Sifting through crystals that contain tungsten for a given formation energy

Which of 11 crystals that contain tungsten has a formation energy of −1.957 eV/atom, within 0.040 eV/atom? Calculations with PBE in Quantum ESPRESSO 7.5, one candidate at a time, can find out. The table below lists the mean atomic mass of each candidate, known beforehand.

| candidate | structure | mean atomic mass (u) |
|---|---|---|
| W3MoSi6Ge2 | C2/m | 80 |
| TiWSi4 | Amm2 | 57 |
| ReW2Mo | Ama2 | 162 |
| Cu2PtW | P4/mmm | 127 |
| Li2HfWS6 | R3 | 57 |
| NbW3 | Ama2 | 161 |
| Ta5WC6 | Cmmm | 97 |
| WSe3 | P4/ncc | 105 |
| TiW3 | Ama2 | 150 |
| W3Mo5 | Im-3m | 129 |
| MgWH2O5 | P-1 | 32 |

Previous results offer a hint for crystals that contain tungsten: where the mean atomic mass is higher, the formation energy is mostly higher too. A calculation for W3Mo5 opens the search and yields −0.004 eV/atom. Above the target, then. Next in line is MgWH2O5, chosen for its lower mean atomic mass of 32 u, and it gives −1.954 eV/atom. This crystal fits, and the search ends here.